Search over strain along [11-20] under uniaxial stress for a target uniaxial stress in Zr2HfN3 (P-3m1)

Goal: find the strain along [11-20] under uniaxial stress at which Zr2HfN3 (P-3m1) has a uniaxial stress of -7.6 GPa within 0.7 GPa, using PET-OMAD-S calculations in UPET. Sampling is restricted to -2.4, -1.2, +1.2 and +2.4 %, with nothing in between.

A first calculation at -1.2 % returns -3.7 GPa. The value so far is too high. Since more stretching needs more tensile stress, the next run moves to -2.4 %, which gives -7.7 GPa. This falls within the tolerance, so the search for -7.6 GPa ends with two runs. For exactly -7.6 GPa, interpolation gives about -2.37 %.